The aim was to find the biaxial strain in the (001) plane for which the mean nearest-neighbour distance of SrF2 (fluorite) equals 2.494 Å to within 0.002 Å. To this end, PBE+D3(BJ) calculations were run with Quantum ESPRESSO 7.5. The accessible settings are restricted to -3.6, -2.4, -1.2 and 0 %, and no runs are possible at any other value.

The starting point was 0 %, for which 2.519 Å was found.

A value that is too high has been obtained up to this point. Since stretching a crystal usually moves its atoms apart, the setting -2.4 % is selected next, and the result is 2.494 Å. The target of 2.494 Å is thus met within the tolerance, and the search is ended after two runs.